For YScAlN3 (P3m1), the density depends on the biaxial strain in the (0001) plane. We look for the setting that gives 4.967 g/cm³, within 0.010 g/cm³, using PW91 in GPAW 26.7.0. Only a fixed set of settings can be run: -3, -2, -1 and 0 %.

The first run, at 0 %, gives 4.886 g/cm³. Here the result is too low. Since stretching a crystal usually lowers its density, we can tell where to look rather than guess. The next run uses -1 %, and it yields 4.964 g/cm³. This meets the target of 4.967 g/cm³ within the tolerance. The search took two runs.